Goal: find among 11 crystals that contain phosphorus a crystal whose elastic constant C33 is 196 GPa, within 5 GPa. Each candidate was calculated separately with MACE-MPA-0 in MACE 0.3.16. Earlier calculations had given the mean nearest-neighbour distance for every candidate, as shown in the following table.

```
candidate	structure	mean nearest-neighbour distance (Å)
AlGaPN	R3m	2.051
Al4AsP3	R3m	2.387
Ga5P4N	R3m	2.256
Ca3Cu3SbAsP	P-6	2.749
Al6InSb5P2	R3m	2.574
YCu2PS2	I4/mmm	2.485
SrPd2AsP	I4mm	2.633
Sc2AlGa3P5N	P31m	2.256
ScBAsP	R3m	2.132
AlPSe4	I-4	2.274
Al4B4As3P5	P3m1	2.169
```

Among crystals that contain phosphorus, a larger mean nearest-neighbour distance had mostly gone with a lower elastic constant C33 in earlier results, and we chose candidates accordingly.

We started with Al4AsP3, which gave 172 GPa. Too low. The next candidate, AlPSe4, had a smaller mean nearest-neighbour distance of 2.274 Å and came out at 28 GPa. Against the rule of thumb, AlPSe4 took the result further from the target. The mean nearest-neighbour distance alone did not decide it, and we continued. Since the result was too low, we chose AlGaPN, with a smaller mean nearest-neighbour distance (2.051 Å). Its result was 195 GPa. The result was within the tolerance, and the search ended with this crystal.